Screening crystals with the rock-salt structure for a wanted linear thermal expansion coefficient at 300 K

The question is which of 16 crystals with the rock-salt structure reaches a linear thermal expansion coefficient at 300 K of 13.6 ×10⁻⁶/K, to within 1.0 ×10⁻⁶/K. Each candidate is calculated in turn using PBEsol in VASP.

Earlier calculations give the following values of shear modulus for the candidates.

| candidate | shear modulus (GPa) |
|---|---|
| RbI | 5.3 |
| KBr | 8.2 |
| AlN | 228.4 |
| KI | 6.1 |
| MgTe | 33.2 |
| NiS | 54.6 |
| CsF | 10.9 |
| MgSe | 44.5 |
| MgO | 127.6 |
| LiI | 15.2 |
| CsI | 4.4 |
| CaTe | 25.4 |
| LiCl | 23.9 |
| LiF | 53.8 |
| ZnO | 69.3 |
| MgS | 55.2 |

For crystals with the rock-salt structure, earlier results show that a higher shear modulus mostly goes with a smaller linear thermal expansion coefficient at 300 K, and the choice of candidates followed this trend.

We start with LiF, which gives a linear thermal expansion coefficient at 300 K of 30.9 ×10⁻⁶/K. Too high, so a crystal with a higher shear modulus is tried: MgO, at 127.6 GPa, which gives 10.7 ×10⁻⁶/K. Since the value is too low, the next candidate is ZnO, with a lower shear modulus of 69.3 GPa. Its result is 13.8 ×10⁻⁶/K. The target is met by ZnO, with 13.8 ×10⁻⁶/K. The search took three runs.